We have 9 crystals of two elements. We want one with a transverse speed of sound of 2.82 km/s, give or take 0.06 km/s. Each candidate is calculated in turn with SevenNet-0 in SevenNet.

The candidates and their known mean atomic mass:

| candidate | structure | mean atomic mass (u) |
|---|---|---|
| CrB2 | P6/mmm | 24.5 |
| ZrGe | rock salt | 81.9 |
| Al2Fe5 | R-3m | 47.6 |
| WMo | CsCl type | 139.9 |
| ZrZn3 | Cu3Au type | 71.8 |
| Ni2Ru3 | P4/mmm | 84.1 |
| Si7Sn | P-4m2 | 39.4 |
| NbC | rock salt | 52.5 |
| ZrZn2 | cubic Laves | 74.0 |

Earlier results on crystals of two elements help here. Where the mean atomic mass is higher, the transverse speed of sound is mostly lower. The next candidate is chosen on this basis. The search begins with Ni2Ru3, which gives 1.95 km/s. We are below the target. We pick a crystal with a lower mean atomic mass. That is Al2Fe5, with 47.6 u, and it gives 2.83 km/s. Al2Fe5 meets the target, with 2.83 km/s. The search took two runs.